It is to be determined which of 14 crystals that contain niobium reaches an elastic constant C13 of 80 GPa, with a tolerance of 7 GPa. The calculations are run one candidate at a time in SevenNet 0.13.0, with SevenNet-l3i5.

The formation energy of each candidate, known from earlier calculations, is listed in the table below.

| candidate | structure | formation energy (eV/atom) |
|---|---|---|
| Nb2BC | R-3m | −0.5761 |
| Ti2NbMoN4 | P3m1 | −1.1061 |
| KNb2BiO6 | P4/mmm | −2.0266 |
| TaNbN | P3m1 | −0.8112 |
| Sr2ScNbO6 | P4/mmm | −3.0212 |
| HfNbCN | P4/mmm | −1.1638 |
| Nb4BPO2 | P-3m1 | −0.9353 |
| NbCrN2 | R-3m | −0.5224 |
| Cs4NbPtF12 | P-3m1 | −2.6739 |
| TaNbN2 | P-3m1 | −0.9563 |
| HfNbO4 | I-4m2 | −2.9299 |
| Li2NbVS6 | R3 | −0.8294 |
| Hf2TaNb2C5 | R3m | −0.7733 |
| TiNbN2 | P-6 | −1.2517 |

Among crystals that contain niobium, a higher formation energy has mostly been found together with a higher elastic constant C13 in earlier results. The choice of the next candidate was guided by this.

The first candidate is Cs4NbPtF12, for which 7 GPa is obtained.

Since the value is too low, a higher formation energy is looked for. KNb2BiO6 (−2.0266 eV/atom) is chosen and gives 84 GPa.

This crystal is therefore the one that was sought, and the search ends after two runs.